## Matching a specified band gap among sheets that contain gallium

Using GPAW 26.7.0 and PBE+D3(BJ), the band gap is calculated for candidates from a set of 12 sheets that contain gallium, one at a time, until a value within 0.060 eV of 0.523 eV is found.

The mean nearest-neighbour distance of each candidate, known from earlier calculations, is listed below.

| candidate | form | mean nearest-neighbour distance (Å) |
|---|---|---|
| GaSBr | single layer | 2.4702 |
| GaIn2Te4 | single layer | 2.7720 |
| GaSb | single layer | 2.5589 |
| Ta2GaBiSe8 | single layer | 2.5445 |
| GaInTeSe | turned 180°, Se over a hollow | 2.6433 |
| Ga3SeS2 | single layer | 2.3816 |
| AlGaIn2Te2Se2 | single layer | 2.5831 |
| GaSbSe2S | turned 180°, Se over S | 2.6246 |
| AlGaTe2 | 2 layers | 2.5834 |
| Ga5InTe5Se | 2 layers | 2.5799 |
| Ga5InSe4S2 | 2 layers | 2.4323 |
| GaInSeS | parallel, Se over In | 2.5081 |

For sheets that contain gallium, earlier results indicate that mean nearest-neighbour distance and band gap mostly move in opposite directions: a larger mean nearest-neighbour distance goes with a smaller band gap. This relation is used to select candidates. Run 1, GaSBr: 1.410 eV. Above target. Selecting a larger mean nearest-neighbour distance: GaSbSe2S, mean nearest-neighbour distance 2.6246 Å, result 0.490 eV. This crystal is the one sought, and the search ends.